We ask at which biaxial strain in the (001) plane the band gap of SnPbO2 (P4mm) reaches 0.689 eV, within 0.020 eV, and answer with LDA calculations in FLEUR. Before these calculations, we relax the crystal structures with rev-vdW-DF2. Here the calculation accepts only a few settings, namely 0, +1.2, +2.4 and +3.6 %.

We start with +2.4 % and obtain 0.913 eV. The value lies above the target. A single run gives no direction, so we add a second run at +3.6 %, which gives 1.011 eV. We fit a straight line to the last two runs and read off about -0.3 %. The run at 0 %, nearest to that, gives 0.689 eV. The result matches 0.689 eV within the tolerance, which ends the search.